The minimum direct gap of CsK3Cl4 (Pm-3m) should come to 4.612 eV, within 0.002 eV. The question is which biaxial strain in the (001) plane achieves this. Runs with PBE in Quantum ESPRESSO are used to find out. The search is limited to -1.6, -0.8, 0, +0.8 and +1.6 %. Runs cannot be made at any other setting.

The search starts at 0 %. The result is 4.605 eV. The value is below the target. One run does not show which way to go. So a second run is made at +1.6 %, giving 4.495 eV. The change made things worse. A run on the opposite side, at -1.6 %, gives 4.615 eV. The results at -1.6 % and 0 % bracket the target. So -0.8 %, which lies between, is tried next. It gives 4.611 eV. This lies within the tolerance. The search took four runs. Interpolation between the runs puts exactly 4.612 eV at about -1.000 %.